Worked example: a target minimum direct gap among crystals of three elements

Among 10 crystals of three elements, we seek a minimum direct gap of 13.3 eV, within 0.4 eV. Each trial is one GLLB-SC calculation in GPAW. Before these calculations, the crystal structures were relaxed with PBEsol.

Known beforehand is the mean atomic mass of every candidate:

```
candidate         structure  mean atomic mass (u)
KMgF3      cubic perovskite                  24.1
ZnBeTe2                P3m1                  82.4
CsNbF6                  R-3                  42.5
Al2HgTe4                I-4                 109.3
ZrHfO4               P2_1/m                  55.6
Li6MgF8               Fm-3m                  14.5
Hf2SiN4               I-42d                  63.0
GaInN2                 C2/m                  53.1
Al7InN8                Cmmm                  26.0
Sc2InN3                P3m1                  41.1
```

Guide: in earlier results for crystals of three elements, the minimum direct gap is mostly smaller where the mean atomic mass is higher.

1. The first candidate is GaInN2, with a minimum direct gap of 1.4 eV.
2. Too low, so the next pick has a lower mean atomic mass: Li6MgF8, 14.5 u, giving 14.4 eV.
3. By a straight line through the last two points, the target needs a mean atomic mass near 17.8 u. KMgF3, with 24.1 u, is closest among the rest and yields 13.2 eV.

This is the crystal sought, found after three runs.